## A target density of states near the Fermi level among films with (010) faces

Among 12 films with (010) faces, we search for one with a density of states near the Fermi level of 0.471 states/eV per atom within 0.040 states/eV per atom, calculating each candidate separately with PBEsol in Quantum ESPRESSO. The mean nearest-neighbour distance of each candidate is known from earlier calculations and is listed in the table below.

```
candidate,crystal structure,film,mean nearest-neighbour distance (Å)
ScVSi2Ge2(010),Amm2,5.4 Å,2.5344
Ba2CuO3(010),Immm,4.1 Å,2.1085
SrCaNi4As4(010),C2/m,6.1 Å,2.4360
KBaSr2(010),–,"13 Å, K at the surface",4.0772
ZrTi3N4(010),C2/m,4.6 Å,2.0435
Ta3CN2(010),Amm2,9.2 Å,2.0418
VPt2(010),Immm,3.8 Å,2.5399
Ta2NbCN2(010),Amm2,9.2 Å,2.0477
Ti2AlIr2Si3(010),–,"9 Å, Al at the surface",2.4024
La2HgSi2Pb(010),Imm2,6.8 Å,2.7734
Zr2HfCN2(010),Imm2,9.1 Å,2.1941
CoNiPt(010),Imm2,3.6 Å,2.4223
```

The next candidate was chosen using a trend from earlier results for films with (010) faces: a larger mean nearest-neighbour distance mostly goes with a higher density of states near the Fermi level.

La2HgSi2Pb(010) is calculated first, with a result of 0.658 states/eV per atom. Since the value is too high, the next candidate is VPt2(010), with a smaller mean nearest-neighbour distance of 2.5399 Å. Its result is 1.794 states/eV per atom. Against the rule of thumb, VPt2(010) gives a result further from the target. The mean nearest-neighbour distance alone therefore does not decide the outcome, and the search goes on. Since the value is too high, the next candidate is Ta3CN2(010), with a smaller mean nearest-neighbour distance of 2.0418 Å. Its result is 0.487 states/eV per atom. This is within the tolerance, and the search ended after three runs with this crystal.